The aim is to find the share of Ge replaced by P at which the distance to the site's neighbours of Ge4Sn (C2/m) reaches 2.5318 Å, within 0.0030 Å. This is determined by calculations with GFN1-xTB in tblite 0.8.0. No settings other than 0, 4.17, 6.25 and 12.5 % are accessible in the calculations.

The search was started at 4.17 %, where a value of 2.5160 Å was obtained. The value falls short of the target, and with a single point the direction of change is unknown. A second calculation at 6.25 % gave 2.5094 Å. The change went the wrong way, so 0 % was calculated next, on the other side, giving 2.5330 Å. This is within the tolerance of the target, and the search was ended after three runs.